For Si3N4 (Fd-3m), the share of Si replaced by Ge was sought at which the calculated density equals 6.246 g/cm³ within 0.100 g/cm³. All runs used PBEsol in VASP. Runs are restricted to 0, 33.3, 66.7, 83.3 and 100 %.

A value of 4.009 g/cm³ is obtained in the first run, at 0 %. The first run was made at one end of the available range, and its result was too low. Only settings on one side of it therefore remain, and the next run uses 66.7 %, which gives 5.809 g/cm³. From a straight line through the two most recent results, the target should be met at roughly 83 %. At 83.3 %, the nearest available setting, the result is 6.180 g/cm³. Since this is within the tolerance, no further runs are needed, and the search is complete after three runs.